### Dependence of the volume per atom of CsPbBr3 (cubic perovskite) on strain along [111] under uniaxial stress

Calculations with PW91 in GPAW 26.7.0 serve to find the strain along [111] under uniaxial stress that brings the volume per atom of CsPbBr3 (cubic perovskite) to 43.32 Å³, to within 0.01 Å³. Calculations are available only at -1.6, -0.8, 0, +0.8 and +1.6 %, so the answer must be chosen from these settings.

In the first run, at 0 %, the value obtained is 43.18 Å³. The value so far is too low. Since stretching a crystal usually gives it more volume, the next run uses +0.8 %, which gives 43.25 Å³. A linear estimate places the target at about +1.60 %. At +1.6 %, the nearest available setting, the result is 43.32 Å³. The result is within the tolerance, which ends the search after three runs.